Objective: a volume per atom of 13.30 Å³ ± 0.01 Å³ for In2O3 (Ia-3), reached by adjusting the strain along [001] under uniaxial stress. Method: PBEsol, run in VASP 6.6.1. Runs can only be made at the following settings: 0, +1.5, +3 and +4.5 %.

A first run at 0 % gives a value of 13.16 Å³. Status: the value is too low. It is known that stretching a crystal usually gives it more volume. Setting +1.5 % lies on the side this indicates, and its result is 13.22 Å³. A straight line through the two latest points meets the target near +3.5 %, so +3 % is chosen. Result: 13.29 Å³. This agrees with the target within tolerance, which ends the search.